The aim is an effective electron mass of 0.42 mₑ (within 0.02 mₑ) among 12 crystals of three elements. PBEsol calculations in VASP 6.6.1 treat one candidate at a time. Crystal structures were relaxed beforehand with PBE. For each candidate, the minimum direct gap from earlier calculations is shown below.

| candidate | minimum direct gap (eV) |
|---|---|
| KBiO2 (R-3m) | 1.639 |
| Ga3In2N5 (C2) | 0.481 |
| Si3Ge3N8 (Imm2) | 1.994 |
| Sr3CdF8 (Pm-3m) | 4.710 |
| Ag2SiO3 (Cmcm) | 0.966 |
| Rb2WO4 (spinel) | 4.440 |
| MgCd3O4 (P-43m) | 0.394 |
| Hf2GeO6 (C2) | 4.424 |
| ZrHfO4 (I4_1/a) | 4.300 |
| Ge2SnN4 (P2_1/m) | 0.871 |
| HgSiO3 (C2/m) | 0.451 |
| Li6CdCl8 (Fm-3m) | 4.044 |

The choice of candidates relies on a trend from earlier results for crystals of three elements: a larger minimum direct gap mostly goes with a larger effective electron mass.

The calculation for KBiO2 comes first and returns 0.34 mₑ.

Next is Si3Ge3N8, whose minimum direct gap of 1.994 eV is larger. Its result is 0.38 mₑ.

Since the value is too low, Li6CdCl8 is tried next, having a larger minimum direct gap of 4.044 eV. It yields 0.47 mₑ.

The search concluded without a match. Based on the results obtained and the rule guiding the selection, the desired crystal should have a minimum direct gap between 1.994 eV and 4.044 eV, yet none of the remaining untried candidates falls within this range. The closest computed value, 0.38 mₑ, was found for Si3Ge3N8.